The aim is to identify which of 15 sheets that contain selenium has a minimum direct gap of 0.4 eV, to within 0.1 eV. The minimum direct gap is calculated with LDA in SIESTA 5.4.2, one candidate at a time. The following table lists the mean nearest-neighbour distance of the candidates, taken from earlier calculations.

| candidate | form | mean nearest-neighbour distance (Å) |
|---|---|---|
| MoSe2 | turned 180°, Se over Mo | 2.527 |
| PtSnSe2S2 | 3 layers | 2.465 |
| Sb3AsTe3Se3 | single layer | 2.814 |
| Mo2SeS3 | 2 layers | 2.410 |
| GeSnSe4 | single layer | 2.606 |
| BiAsTeSe2 | single layer | 2.805 |
| Ga2TeSe | parallel, Te over Ga | 2.490 |
| Sn3Se5S | 2 layers | 2.666 |
| WMoSe4 | 4 layers | 2.529 |
| In2SeS | 3 layers | 2.582 |
| InSe | single layer | 2.636 |
| ScSb3Te3Se3 | single layer | 2.794 |
| GaSe | 2 layers | 2.440 |
| Al2SeS | single layer | 2.375 |
| Sb2TeSe2 | 2 layers | 2.913 |

Earlier results for sheets that contain selenium show that those with a larger mean nearest-neighbour distance mostly have a smaller minimum direct gap. This tendency guides the choice of candidates here.

For Sb3AsTe3Se3, the first crystal considered, the minimum direct gap comes out as 0.8 eV.

Since the result exceeds the target, the next candidate is chosen with a larger mean nearest-neighbour distance. This is Sb2TeSe2, with a mean nearest-neighbour distance of 2.913 Å, and its calculation yields 0.4 eV.

The deviation from the target lies within the tolerance. This crystal is accordingly the one sought, found after two runs.